The aim was a lattice parameter a of 3.58 Å for Ge (diamond), with a tolerance of 0.10 Å, reached by varying the share of Ge replaced by C. All runs were done in tblite at the GFN1-xTB level. Runs were available for 0, 12.5, 50 and 100 %, and only for these.

The run at 12.5 % came first and yielded 5.54 Å. A second run was made at 50 %, because the value was too high and one run did not show the direction. This run gave 4.63 Å.

The straight line through the last two points crossed the target at about 93 %. At 100 %, the nearest setting, the result was 3.54 Å. Since this met the target within the tolerance, the search was complete after three runs.